We look for a mean nearest-neighbour distance of 3.060 Å, within 0.020 Å, among 11 crystals that contain zirconium. Each candidate gets its own PBEsol calculation in GPAW 26.7.0.

The mean atomic mass is known for every candidate. It is given below:

| candidate | structure | mean atomic mass (u) |
|---|---|---|
| Ba3Zr2TiO9 | P4/mmm | 52.42 |
| Zr3Ga2Cu4 | P-62m | 74.14 |
| ZrHfPb4 | P-1 | 183.09 |
| ZrTiO4 | P4/nbm | 33.85 |
| ZrSnO3 | P4mm | 51.59 |
| Zr2Si3Ge | Amm2 | 56.56 |
| ZrTiMo2C4 | C2/m | 47.38 |
| Sr2ZrNbO6 | P4/mmm | 45.54 |
| Zr2HfTaSi4 | Pmm2 | 81.78 |
| ZrVSi4 | F222 | 42.42 |
| Zr2CN | P4/mmm | 52.12 |

For crystals that contain zirconium, mean atomic mass and mean nearest-neighbour distance mostly rise together in earlier results. A higher mean atomic mass thus points to a larger mean nearest-neighbour distance. This rule is limited to crystals that contain zirconium.

First comes Zr2Si3Ge. The calculated mean nearest-neighbour distance is 2.581 Å.

Since the result is too low, the next choice is Zr2HfTaSi4, with a higher mean atomic mass of 81.78 u. The calculation gives 2.668 Å.

The value falls short. A higher mean atomic mass should help, so ZrHfPb4 (183.09 u) is next. It gives 3.061 Å.

The result matches the target within the tolerance. The search ends with this crystal after three runs.